Screening of crystals of space group P3m1 that contain selenium by volume per atom

Which of 9 crystals of space group P3m1 that contain selenium has a volume per atom of 40.1 Å³, within 0.5 Å³? The volume per atom is calculated with AM05 in SIESTA, one candidate at a time.

Candidates and their mean atomic masses, known in advance:

| candidate | mean atomic mass (u) |
|---|---|
| Pb2TeSe | 155.2 |
| MnZnSe2 | 69.6 |
| AuSbSe2 | 119.2 |
| NaBiTeSe | 109.6 |
| NaAsTeSe | 76.1 |
| ZnCd2HgSe2S2 | 89.1 |
| ZnCd2SeS2 | 72.2 |
| AgSbSe2 | 96.9 |
| CuSbSe2 | 85.8 |

The selection was guided by earlier results for crystals of space group P3m1 that contain selenium, according to which those with a higher mean atomic mass mostly have a larger volume per atom. Starting with AuSbSe2, a volume per atom of 29.4 Å³ is obtained. Since the result is too low, Pb2TeSe follows, its mean atomic mass being higher at 155.2 u. It gives 40.1 Å³. The crystal sought is therefore this one. No further candidates were examined.